## Finding the share of Y replaced by Hf that gives YB2 (P6/mmm) a set transverse speed of sound

Task: find the share of Y replaced by Hf at which the transverse speed of sound of YB2 (P6/mmm) reaches 4.80 km/s within 0.05 km/s, using PBEsol calculations in the unnamed code. Runs are possible only at 0, 33.3, 66.7 and 100 %.

A first run at 66.7 % yields 4.97 km/s. This is too high. To find the direction, a second run at 33.3 % gives 5.22 km/s.

A linear estimate puts the target at about 89 %, so 100 % is next and gives 4.70 km/s. The search ends without a match. The results for 66.7 % and 100 % enclose 4.80 km/s, yet both miss the tolerance, 100 % being closer with 4.70 km/s. A straight line gives about 88 %.

The runs are listed below in the order in which they were made.

```
share replaced (%)  transverse speed of sound (km/s)
66.7                                            4.97
33.3                                            5.22
100                                             4.70
```